At what biaxial strain in the plane normal to [001] does Ir (fcc) have a pressure of −7.9 GPa, within 0.5 GPa? Calculations with r2SCAN in the unnamed plane-wave code answer this. Runs exist for +0.5, +1, +1.5, +2, +2.5 and +3 % only.

Starting at +0.5 % yields −2.2 GPa. The value so far is too high. Since stretching a crystal lowers the pressure in it, the next setting is +1.5 %, on the side this points to. It gives −6.3 GPa.

The last two runs, joined by a straight line, point to roughly +1.89 %. +2 % is the closest setting available and yields −8.2 GPa. Here the result is close enough to −7.9 GPa to fall within the tolerance, which ends the search.